Matching a wanted transverse speed of sound among crystals of three elements

Among 10 crystals of three elements, we seek one whose transverse speed of sound is 1.355 km/s, within 0.090 km/s. Calculations with SevenNet-l3i5 in SevenNet 0.13.0 check the candidates one at a time.

Here are the candidates with their mean atomic mass, which is already known.

| candidate | mean atomic mass (u) |
|---|---|
| MnCrSe2 (P4/mmm) | 66.22 |
| HfWO4 (Pc) | 71.05 |
| Ag2SiSe3 (Cmc2_1) | 80.12 |
| In2TeO2 (I4/mmm) | 77.85 |
| TiTeO4 (Cmmm) | 39.91 |
| HfTiN2 (P4/mmm) | 63.59 |
| Mn2Ni9Pt (Cmmm) | 69.43 |
| ScIn5N6 (R3) | 58.59 |
| TaNbS8 (P422) | 53.03 |
| Y4As2S3 (P-6m2) | 66.85 |

Earlier results give a useful hint, at least for crystals of three elements. The mean atomic masses and transverse speeds of sound mostly move in opposite directions. So a candidate with a higher mean atomic mass likely has a lower transverse speed of sound.

The first candidate is Y4As2S3. Its transverse speed of sound comes out at 2.317 km/s. That is too high. So the next crystal should have a higher mean atomic mass. We pick Ag2SiSe3, with 80.12 u. It gives 1.391 km/s. This crystal is the one that was sought, and the search stops.